Which thickness of a film with (010) faces brings the minimum direct gap of MgZnO2 (Pmc2_1) to 2.12 eV, give or take 0.01 eV? The answer comes from r2SCAN calculations in VASP 6.6.1. At present, the runs are limited to 5.6, 11.2, 16.8 and 22.4 Å.

At 5.6 Å, the starting run gives 2.48 eV. A first run at the edge of the range gave a value that was too high. Because settings remain on one side only, 16.8 Å is tried next. It gives 2.15 eV.

The last step went the right way but not far enough, so the next run goes further, to 22.4 Å. It gives 2.12 eV. With the target of 2.12 eV met within the tolerance, the search ends.